Among 14 crystals that contain tin, which one reaches a bulk modulus of 134.5 GPa, within 6.0 GPa? Candidates are calculated one by one with MACE-MPA-0 in MACE. For each candidate, the formation energy is available from earlier calculations:

```
candidate    structure  formation energy (eV/atom)
MgZn3Sn2O8        R-3m                     -1.7701
Hf2GeSnO8         Immm                     -2.7053
GeSnO4           I-4m2                     -1.7064
BaSr2Sn3O9       P-3m1                     -2.3351
CuAuSnBi          P3m1                     -0.0523
BeSnTeC     I2_12_12_1                      0.3603
Cu4SnAs10          R3m                      0.0289
ZnSnO3             R32                     -1.6614
TaSi5SnC5           Cm                      0.1371
In2Ag3Sn        P4/mmm                      0.0220
Ge5Sn2Pb3           C2                      0.1618
Hf2GeSnO8         Cmm2                     -2.6957
SrTi2SnO6       P4/mmm                     -2.8228
LiNi2Sn        Heusler                     -0.2835
```

Earlier results for crystals that contain tin show that those with a higher formation energy mostly have a lower bulk modulus, which helps guide the choice.

The first candidate is Ge5Sn2Pb3, and its bulk modulus comes out as 34.6 GPa. To bring the value up, BaSr2Sn3O9 is next, as its formation energy is lower (-2.3351 eV/atom). The result is 136.6 GPa. It falls within the tolerance, so the crystal has been found.